Goal: find the pressure at which the lattice parameter a of Ba2ZnWO6 (Fm-3m) reaches 8.208 Å, within 0.008 Å. Calculations with PET-OMat-S in UPET are used to answer this. Of all possible settings, only 0, 2, 4 and 8 GPa can be used in a run.

A first run is made at 0 GPa and gives 8.255 Å. Result too high at this point. It is known that pressure usually shortens the lattice parameters. Following that, 2 GPa was tried and gave 8.211 Å. That is within tolerance, so the search stops here.